Using PBEsol in Quantum ESPRESSO, I looked for the pressure that brings the Poisson's ratio of GaSb (zinc blende) to 0.250, to within 0.002. I should say that runs are possible at 0, 1, 2, 3 and 4 GPa and at nothing in between.

At 1 GPa, the first calculation gave 0.261. This is above the target, but a single run doesn't show which way to move. A second run at 3 GPa gave 0.286.

Drawing a straight line through the last two results puts the target at roughly 0.1 GPa. The closest setting I could use was 0 GPa, and it gave 0.251. With 0.251 at 0 GPa, the target is met. In all, this took three runs.